Tuning the in-plane stress of ZnSnAs2 (I-42d) by biaxial strain in the (001) plane

The question is which biaxial strain in the (001) plane brings the in-plane stress of ZnSnAs2 (I-42d) to -0.898 GPa, within 0.080 GPa. It is answered with PET-MAD-S 1.6 in UPET. The data set covers -1, -0.5, +0.5 and +1 % and no other settings.

We start at +1 %. This gives 0.816 GPa. Because more stretching needs more tensile stress, a value that is too high calls for a move to -0.5 %. The run with -0.5 % gives -0.424 GPa. A straight line through the last two runs reaches the target at about -1.07 %. The nearest available setting is -1 %. It gives -0.863 GPa. This matches the target of -0.898 GPa within the tolerance. The search stops after three runs.